Selecting a crystal from point defects in crystals that contain antimony by its change in volume per atom

The question is which of 8 point defects in crystals that contain antimony has a change in volume per atom within 0.10 % of 0.55 %. Calculations with CHGNet 0.3.0 in the chgnet package are made for one candidate after another. Earlier calculations give the distance to the site's neighbours of every candidate. These values are collected in the table below.

```
candidate,crystal structure,defect,mean distance to neighbours (Å)
In4Sb2AsP,Cm,"25% Si, +3% biaxial strain in the (001) plane",2.57
Ga2InSbAs2,P3m1,12.5% Cd,2.76
InAlSb2,P3m1,11.1% Zn,2.69
Al3InSb2As2,C2,"Si-doped, cell of 32 atoms",2.50
GaIn7Sb8,P-4m2,6.25% Ge,2.59
Al3Sb2As,P3m1,"Si-doped, cell of 36 atoms",2.48
AlGa2InSb3P,Pm,"Ge-doped, cell of 32 atoms",2.56
Ga5Sb2As2P,Imm2,20% Pb,2.98
```

Earlier results for point defects in crystals that contain antimony show that those with a larger distance to the site's neighbours mostly have a larger change in volume per atom. This guides the choice of candidates.

The first calculation is for In4Sb2AsP with 25% Si. It yields a change in volume per atom of -3.29 %.

Being below the target, this calls for a candidate with a larger distance to the site's neighbours. Ga2InSbAs2 with 12.5% Cd, at 2.76 Å, gives 1.25 %.

A straight line through the last two points indicates a distance to the site's neighbours of about 2.73 Å, and InAlSb2 with 11.1% Zn, whose distance to the site's neighbours of 2.69 Å is the nearest among the rest, returns -1.43 %.

The three runs did not yield a crystal that meets the target of 0.55 %. On the basis of the results and the search rule, such a crystal would have a distance to the site's neighbours between 2.69 Å and 2.76 Å. There is no remaining candidate in that range. The closest value obtained was 1.25 %, for Ga2InSbAs2 with 12.5% Cd.